**Crystals of space group C2/m: identification of a crystal with a specified formation energy**

Target: formation energy of -2.1779 eV/atom, within 0.1000 eV/atom, among 13 crystals of space group C2/m. Method PBE, program Quantum ESPRESSO, one candidate per run. Candidates and their mean atomic masses, known in advance:

\begin{tabular}{lr}
\hline
candidate & mean atomic mass (u) \\
\hline
Mg2ZnO3 & 27 \\
Bi4TeSeO4 & 111 \\
Sr4NbSbO8 & 50 \\
FeRuSb2O6 & 50 \\
GaIn5Sb6 & 115 \\
NbW6 & 171 \\
Sr2Ta2GaIr4 & 153 \\
Al2Cu & 39 \\
CoW3Si6Ge2 & 77 \\
TiGe3O8 & 33 \\
Al5InN6 & 28 \\
TiSi3O8 & 22 \\
CuAu2Pt3 & 174 \\
\hline
\end{tabular}

For crystals of space group C2/m, a higher mean atomic mass has mostly been found together with a higher formation energy in earlier results. The next candidate was selected on this basis.

For FeRuSb2O6, taken first, the formation energy is found to be -0.8368 eV/atom. Too high. Next is TiSi3O8, whose mean atomic mass is lower (22 u). Result: -2.6487 eV/atom. From a straight line through the latest two points, a mean atomic mass of about 29 u is expected. Al5InN6 (28 u) is calculated next: -0.8394 eV/atom. Since the result is too high, Mg2ZnO3 follows, its mean atomic mass being lower at 27 u. It gives -2.2219 eV/atom. This matches the target within the tolerance, and the search ends with this crystal.